Dependence of the lattice parameter a of TaAlO4 (Cmmm) on pressure

To locate the pressure that brings the lattice parameter a of TaAlO4 (Cmmm) to 6.3137 Å (tolerance 0.0040 Å), we carried out a series of PBEsol calculations with Quantum ESPRESSO. Calculations are available only at the following settings: 0, 3, 6 and 9 GPa.

The search started at 0 GPa with a result of 6.3885 Å. It is known that pressure usually shortens the lattice parameters. As the value so far was too high, the search moved to 3 GPa, where the result was 6.3632 Å.

The straight line through the last two points meets the target at roughly 8.9 GPa. We therefore ran 9 GPa, the nearest available setting, and obtained 6.3160 Å. This agrees with the target of 6.3137 Å within the tolerance, and the search ends after three runs.